We want to find the biaxial strain in the (010) plane at which BaTiO3 (Amm2) has a volume per atom of 13.0 Å³, give or take 0.1 Å³. To do so, we run calculations with PBE in CP2K. Only the following settings can be computed: -4.5, -3, -1.5 and 0 %.

The first run, at -4.5 %, gives 12.8 Å³.

With the current result too low, physics offers a clear hint: stretching a crystal usually gives it more volume. Following that hint, the search moves to -3 %, which gives 13.1 Å³.

The target of 13.0 Å³ has now been reached closely enough, and the search finishes after two runs.

Interpolated between the runs, the point of exactly 13.0 Å³ lies near -3.50 %.